Objective: one of 14 point defects in crystals that contain molybdenum with a change in volume per atom of -1.998 %, to within 0.100 %. Method: PBE+D3(BJ) in GPAW, one candidate per run.

Earlier calculations give the distance to the site's neighbours of each candidate:

```
candidate   crystal structure                                            defect  mean distance to neighbours (Å)
W3MoSe8                  Pmm2                        Br-doped, cell of 24 atoms                            2.622
WMo3Se4S4                P3m1                                             25% P                            2.405
WMo3Se2S6                P3m1                        Bi-doped, cell of 36 atoms                            2.895
VMoS4                   P-6m2                         P-doped, cell of 24 atoms                            2.419
Ta2WMoS8                 Pmm2                                          12.5% Cl                            2.497
WMoTe2S2                   Pm                                            25% As                            2.677
TaMoS4                  P-6m2  25% As, −1.2% biaxial strain in the (0001) plane                            2.786
WMoSe2S2                 P3m1                        Nb-doped, cell of 24 atoms                            2.498
VMoTe2S2                P-6m2                                            25% Cl                            2.586
W3MoSeS7                 P3m1                        Sb-doped, cell of 48 atoms                            2.772
WMo3S8                     Cm                                          12.5% Cl                            2.508
Mo4Te3SeS4               P3m1                                            25% Cl                            2.554
W3MoTe4Se4               Pmm2                                            25% Bi                            2.916
WMo3Se5S3                P3m1                                          6.67% As                            2.527
```

Candidates are ordered using a trend found earlier for point defects in crystals that contain molybdenum, in which a larger distance to the site's neighbours mostly goes with a larger change in volume per atom.

Initial candidate: Br-doped W3MoSe8, with -0.329 %. The next candidate, P-doped VMoS4, has a smaller distance to the site's neighbours of 2.419 Å, chosen because the last result was too high. Its result is -1.124 %. Since the result is too high, the next candidate has a smaller distance to the site's neighbours. WMo3Se4S4 with 25% P, with 2.405 Å, gives -1.936 %. With this result, the crystal matching the target of -1.998 % is found.